The question is which biaxial strain in the (010) plane brings the mean nearest-neighbour distance of HfVO4 (Pc) to 1.899 Å, with a tolerance of 0.001 Å. It is answered with PBEsol calculations in the unnamed plane-wave code. Only the following settings can be computed: -1.5, -0.75, 0, +0.75 and +1.5 %.

The initial run is at -1.5 %. It gives 1.885 Å. So far the result is too low. It is known that stretching a crystal usually moves its atoms apart. This points to -0.75 % as the next setting, and it gives 1.890 Å. Fitting a straight line to the last two results puts the target near +0.60 %. The run is made at +0.75 %, the nearest available setting, giving 1.900 Å. This run is within the tolerance. No further settings are tried.